Among 11 crystals that contain zinc, one with a transverse speed of sound within 0.1 km/s of 2.8 km/s is sought. Calculations with PBE in GPAW are run for one candidate at a time.

For each candidate, the table gives the mean atomic mass, which is known beforehand.

| candidate | mean atomic mass (u) |
|---|---|
| Zn2HgTeSe2 (P3m1) | 103 |
| ZnRhIrGe (F-43m) | 108 |
| MgZnIn4O8 (F-43m) | 48 |
| ZnHgSe2 (P3m1) | 106 |
| ZnBeS2 (P3m1) | 35 |
| Zn2CdHgS4 (P3m1) | 72 |
| Zn4SO3 (P-43m) | 43 |
| ZrZnF6 (Fm-3m) | 34 |
| ZnNi (P4/mmm) | 62 |
| ZnHgTeS (R3m) | 106 |
| ZnTe (zinc blende) | 96 |

Within crystals that contain zinc, earlier results point to a lower transverse speed of sound for those with a higher mean atomic mass, in most cases. This serves as a guide in the search. First in line is Zn2CdHgS4, with a transverse speed of sound of 2.1 km/s. That is too low, so a crystal with a lower mean atomic mass comes next: Zn4SO3, with 43 u. It gives 2.7 km/s. With this result, the search has found its crystal.